# Matching a wanted elastic constant C11 within crystals that contain barium

Which of 8 crystals that contain barium has an elastic constant C11 of 321.42 GPa, within 8.00 GPa? The elastic constant C11 is calculated for one candidate at a time with PBEsol in the unnamed code.

The candidates and their formation energies, as found in earlier calculations, are these:

\begin{tabular}{lr}
\hline
candidate & formation energy (eV/atom) \\
\hline
BaTiSe3 (cubic perovskite) & -1.4641 \\
Ba2ZrTiS6 (Fm-3m) & -1.7995 \\
BaTiS3 (cubic perovskite) & -1.7257 \\
BaSrTi2O6 (R3m) & -3.2350 \\
Ba2ZrTiSe6 (Fm-3m) & -1.5313 \\
BaTiO3 (cubic perovskite) & -3.2221 \\
Ba2NbGaO6 (P4/mmm) & -2.7391 \\
Ba3InO (Pm-3m) & -1.2816 \\
\hline
\end{tabular}

Among crystals that contain barium, a higher formation energy has mostly gone with a lower elastic constant C11 in earlier results, and the search uses this.

First comes BaTiS3, whose elastic constant C11 is 140.61 GPa.

This is too low, so a crystal with a lower formation energy is next: BaTiO3, with -3.2221 eV/atom. It gives 319.29 GPa.

This result lies within the tolerance, which identifies the crystal being searched for.